To locate the pressure at which Ni3Ge (Cu3Au type) attains a mean nearest-neighbour distance of 2.522 Å within 0.003 Å, we performed SevenNet-0 calculations in SevenNet at several settings. The setup permits computations at 0, 4, 8 and 12 GPa, and no further settings are included in the series.

At 12 GPa, the starting point of the search, the result is 2.470 Å. As the current result is too low and pressure usually brings the atoms closer together, the search continues on the side this indicates, with 8 GPa. That run gives 2.485 Å. From a straight line through the last two points, the target should lie at about -1.9 GPa. The closest setting that can be used is 0 GPa, which yields 2.521 Å. With this value inside the tolerance, the search is complete after three runs.

Below, the runs are listed one by one in the order in which they were made.

```
pressure (GPa)  mean nearest-neighbour distance (Å)
12                                            2.470
8                                             2.485
0                                             2.521
```